Which of the 8 phosphorus-doped crystals that contain tellurium reaches a substitution energy of 1.60 eV, within 0.05 eV? We answer this by calculating candidates one at a time with SevenNet-l3i5+D3(BJ) in SevenNet. Previous calculations supply the change in volume per atom of each candidate. They are summarised in the following table.

```
candidate   crystal structure                                                                defect  change in volume (%)
Zn2TeSe                  P3m1                                             P-doped, cell of 36 atoms                -1.948
WMoTe2S2                 P3m1                                             P-doped, cell of 24 atoms                -2.098
Ga3InTeSe3               P3m1  P-doped, −0.75% biaxial strain in the (0001) plane, cell of 32 atoms                -1.600
Al4TeSeS2                P3m1                                             P-doped, cell of 32 atoms                 1.101
GaTe                    P-6m2                                             P-doped, cell of 32 atoms                -2.153
Cd2TeSe                  P3m1                                             P-doped, cell of 36 atoms                -1.538
GaAgTe2                 I-42d                                             P-doped, cell of 32 atoms                -0.004
Ga4Te2SeS                P3m1                                             P-doped, cell of 32 atoms                -0.152
```

Earlier results for phosphorus-doped crystals that contain tellurium show that those with a larger change in volume per atom mostly have a higher substitution energy. We use this to guide the choice of candidates.

1. The first candidate is P-doped GaTe, and its substitution energy comes out as 0.36 eV.
2. Since the value is too low, we picked P-doped Ga4Te2SeS, which has a larger change in volume per atom of -0.152 %. The result is 1.21 eV.
3. From a linear estimate through the last two points, the target corresponds to a change in volume per atom near 0.766 %. The closest candidate left is P-doped Al4TeSeS2, at 1.101 %, which yields 2.09 eV.
4. The target lies lower, so we went to a crystal with a smaller change in volume per atom: P-doped GaAgTe2, at -0.004 %, which gives 1.61 eV.

This is within the tolerance, so this crystal is the one sought.